## Tuning the density of HfNb2VC4 (R3m) by biaxial strain in the (0001) plane

The question is at which biaxial strain in the (0001) plane the density of HfNb2VC4 (R3m) equals 8.86 g/cm³, to within 0.01 g/cm³. It is answered by PBE calculations carried out in VASP 6.6.1. Runs are available only at the following settings: -1, -0.5, 0, +0.5 and +1 %.

The initial calculation at +1 % yields 8.63 g/cm³.

Because stretching a crystal usually lowers its density, and the value obtained so far is too low, the search moves to 0 %. This run gives 8.74 g/cm³.

A straight line through the last two runs reaches the target at about -1.09 %. The nearest available setting is -1 %, which gives 8.86 g/cm³.

The result agrees with the target of 8.86 g/cm³ within the tolerance. The search is complete after three runs.